Here the target is a density of states near the Fermi level of 1.4 states/eV per atom, within 0.1 states/eV per atom. There are 15 crystals of space group I4/mmm to choose from. We work through them one at a time with mBEEF in VASP.

The table shows the mean nearest-neighbour distance for every candidate, taken from earlier calculations.

| candidate | mean nearest-neighbour distance (Å) |
|---|---|
| NbAl3 | 2.698 |
| InAu2 | 2.779 |
| WSi2 | 2.580 |
| Au2Sn | 2.727 |
| Ti3WC4 | 2.149 |
| Ti2Ta3 | 2.785 |
| Ti3MoC4 | 2.145 |
| TaAl3 | 2.697 |
| Ti3VC4 | 2.126 |
| Ta3Nb2 | 2.825 |
| Ti2RuMo2 | 2.649 |
| Ta3W2 | 2.747 |
| TiAl3 | 2.700 |
| TaNb6 | 2.832 |
| AlAu2 | 2.711 |

Earlier work on crystals of space group I4/mmm helps here. In those crystals, the density of states near the Fermi level mostly rises as the mean nearest-neighbour distance rises. So we pick candidates accordingly.

1. Our first choice is Au2Sn. The calculation gives 0.3 states/eV per atom.
2. A larger mean nearest-neighbour distance should bring the value up. So we try TaNb6, at 2.832 Å. The result is 1.5 states/eV per atom.

This is the crystal we were looking for.